The question taken up next concerns InAlN2 (R3m): which pressure gives it a lattice parameter a of 3.291 Å, to within 0.002 Å? It is settled by calculations with PBEsol in VASP 6.6.1. Calculations are available at 0, 1.5, 3 and 6 GPa and at no other settings.

The search opens with a run at 0 GPa, which gives 3.301 Å. It is known that pressure usually shortens the lattice parameters. Given a value that is too high, the search turns to 1.5 GPa, where the result is 3.290 Å. That is close enough to the target of 3.291 Å, so no further run is needed. Between the calculated points, interpolation gives about 1.36 GPa as the setting for exactly 3.291 Å.